**Screening crystals of three elements by minimum direct gap**

I have 11 crystals of three elements to choose from and want one with a minimum direct gap of 4.9 eV, within 0.1 eV. The minimum direct gap is calculated with PBE in GPAW, candidate by candidate. The following table lists the mean nearest-neighbour distance for every candidate, as known from earlier calculations.

| candidate | mean nearest-neighbour distance (Å) |
|---|---|
| MgHgSe2 (P3m1) | 2.63 |
| HfSiO4 (I4_1/a) | 1.75 |
| TlAgTe (Pnma) | 3.01 |
| RbAgBr2 (P-3m1) | 3.10 |
| ZrTiO4 (P-4m2) | 1.99 |
| Pb4Se3S (Pm-3m) | 3.08 |
| Si3SnC4 (P-43m) | 1.95 |
| Ga4AsP3 (P-4m2) | 2.42 |
| Pb3Se2S (Immm) | 3.04 |
| Al3BiSb2 (I-4m2) | 2.71 |
| Hf2N2O (Cmc2_1) | 2.00 |

Among crystals of three elements, a larger mean nearest-neighbour distance mostly goes with a smaller minimum direct gap, as earlier results show. This tells me which candidate to try. I begin the search with Si3SnC4 and obtain a minimum direct gap of 1.8 eV. That is too low, so I turn to a crystal with a smaller mean nearest-neighbour distance: HfSiO4, whose mean nearest-neighbour distance is 1.75 Å. It gives 4.9 eV. So this is the crystal the search was after, and I stop here.